### Tuning the mean nearest-neighbour distance of TiSi2O6 (C222) by biaxial strain in the (001) plane

This workflow looks for the biaxial strain in the (001) plane that brings the mean nearest-neighbour distance of TiSi2O6 (C222) to 1.653 Å, allowing a deviation of 0.001 Å, and answers the question with PET-OMat-S+D3(BJ) calculations in UPET. No runs can be made between the listed settings, which are 0, +1, +2 and +3 %.

The search begins at 0 %, where the calculation gives 1.645 Å. It is known that stretching a crystal usually moves its atoms apart. With the value so far too low, the workflow continues on the side this indicates and calculates +1 %, which yields 1.648 Å. The linear estimate from the last two runs is about +2.7 %. Taking the nearest available setting, +3 %, the calculation gives 1.653 Å. The value is close enough to the target, and the workflow ends the search at this point.

The table below lists every run described above, in the order in which it was made.

| strain (%) | mean nearest-neighbour distance (Å) |
|---|---|
| 0 | 1.645 |
| 1 | 1.648 |
| 3 | 1.653 |